## Dependence of the longitudinal speed of sound of GaSb (zinc blende) on pressure

Sought: the pressure that gives GaSb (zinc blende) a longitudinal speed of sound of 4.275 km/s ± 0.030 km/s. Method: PBEsol. Program: Quantum ESPRESSO. Calculations are available only at 0, 2, 4, 6 and 8 GPa.

The first run, at 8 GPa, gives 4.590 km/s. Run 1 was placed at a boundary setting and returned a value above the target. All remaining candidates lie on one side of it. The next run, at 4 GPa, returned 4.386 km/s. A straight line through the last two runs reaches the target at about 1.8 GPa. The nearest available setting is 2 GPa, which gives 4.261 km/s. This is within the tolerance of the target, and the search ends.